The runs below search 9 crystals of two elements for one whose mean nearest-neighbour distance is 1.96 Å, allowing 0.07 Å either way. Each run covers one candidate and uses SCAN in GPAW 26.7.0. The search uses the mean atomic mass of each candidate, already known and given in this table.

| candidate | structure | mean atomic mass (u) |
|---|---|---|
| LiH | rock salt | 4.0 |
| CoGe2 | fluorite | 68.1 |
| Al3Ni | Pmmm | 34.9 |
| RbI | CsCl type | 106.2 |
| Na3P | P6_3/mmc | 25.0 |
| HgTe | wurtzite | 164.1 |
| MgSn | rock salt | 71.5 |
| MgO | rock salt | 20.2 |
| Cs3Bi | Fm-3m | 151.9 |

Earlier results for crystals of two elements show that those with a higher mean atomic mass mostly have a larger mean nearest-neighbour distance. This guides the choice of candidates.

1. First, MgSn is calculated. Its mean nearest-neighbour distance is 2.95 Å.
2. That is above the target. The next candidate therefore has a lower mean atomic mass: LiH, at 4.0 u, which gives 2.01 Å.

It matches the target of 1.96 Å, so the search ends here.